We search 16 crystals that contain germanium for a volume per atom of 10.3 Å³, within 0.5 Å³. Candidates are calculated one by one with HSE06 in VASP.

The candidates and their known mean atomic mass are as follows.

```
candidate         structure  mean atomic mass (u)
Ge2TeSe                 R3m                 87.96
BeCu2GeSe4              I-4                 65.58
In2Ge2O7               C2/m                 44.26
ZnGeSbP          I2_12_12_1                 72.69
Zn2Cu4SiGeS8             C2                 46.38
Cd2SiGeAs2P2             P1                 67.17
Si3Ge3N8                 C2                 29.59
GeC                wurtzite                 42.32
BeCu2GeTeSe3             P1                 71.66
BeCu2GeTe2Se2            C2                 77.73
Ge2Bi2S5                 Cm                 80.39
Zn2GePbAs4               C2                 88.78
HfGeN2O                  Cc                 59.03
NbCoGe         half-Heusler                 74.82
Zn4SiGeO8               I-4                 35.02
Cs2Ge2O3               R-3m                 65.58
```

Earlier results on crystals that contain germanium show mean atomic mass and volume per atom rising together in most cases. So a higher mean atomic mass points to a larger volume per atom.

We start with GeC, which gives 11.8 Å³. We need to come down, so we choose Zn4SiGeO8, whose mean atomic mass is lower, at 35.02 u. This gives 11.9 Å³. The result for Zn4SiGeO8 went the wrong way. The mean atomic mass does not fully control the result. The search continues. Since the value is too high, the next candidate has a lower mean atomic mass. That is Si3Ge3N8, with 29.59 u. Its result is 10.3 Å³. The target was 10.3 Å³, and this crystal meets it. We stop after three runs.